Calculations with LDA, carried out in GPAW 26.7.0, were used to determine the biaxial strain in the (0001) plane at which the minimum direct gap of WMoTe4 (P-6m2) equals 0.907 eV within 0.010 eV. All calculations start from structures previously relaxed with rev-vdW-DF2. Calculations are available only at the following settings: 0, +1, +2 and +3 %.

The first run, at +1 %, gives 0.837 eV.
The value is too low, and a single point does not indicate the direction of change. A second run at +2 % gives 0.768 eV.
A linear estimate from the last two results places the target near 0.0 %. The closest setting, 0 %, gives 0.913 eV.
The search therefore ends, having required three runs in total.